Effective hole mass of CdSi2SnO6 (C2/c) as a function of biaxial strain in the (001) plane

The task is to determine the biaxial strain in the (001) plane that brings the effective hole mass of CdSi2SnO6 (C2/c) to 1.28 mₑ, allowing a deviation of 0.01 mₑ. Each run is a TPSS calculation in VASP. These calculations start from structures relaxed with r2SCAN. Consider only -2.4, -1.2, 0, +1.2 and +2.4 %, since runs at any other setting are not possible here.

The run at 0 % returns 1.35 mₑ. Too high. To learn which way to move, a second run follows at +2.4 %, giving 1.50 mₑ. A linear estimate based on the last two runs gives about −1.1 %. At −1.2 %, the nearest available setting, the result is 1.30 mₑ. We proceed further, to −2.4 %, because the previous step fell short. It gives 1.25 mₑ. The search ends without a setting that meets the target 1.28 mₑ. The results for the neighbouring settings −2.4 % and −1.2 % bracket it, yet both lie outside the tolerance. Setting −1.2 % comes closest, with 1.30 mₑ. By linear interpolation, the target would be reached at about −1.7 %.